## Tuning the volume per atom of CdSe (wurtzite) by strain along [1-100] under uniaxial stress

At which strain along [1-100] under uniaxial stress does the volume per atom of CdSe (wurtzite) come to 29.02 Å³? The tolerance is 0.02 Å³. Runs are done with r2SCAN in the unnamed code. The choice is limited to -2.4, -1.2, 0, +1.2 and +2.4 %. Runs at other settings are not possible.

The search starts at 0 %, which gives 28.87 Å³. Current value: too low. Since stretching a crystal usually gives it more volume, the search moves toward +1.2 %. The run at +1.2 % gives 28.96 Å³. Drawing a straight line through the two latest runs points to about +2.0 %. So the next run is at +2.4 %, which gives 29.05 Å³. The search ends without a match. Settings +1.2 % and +2.4 % bracket the target of 29.02 Å³. Neither is close enough. +2.4 % comes closest, with 29.05 Å³. Interpolating between the two gives about +2.0 %.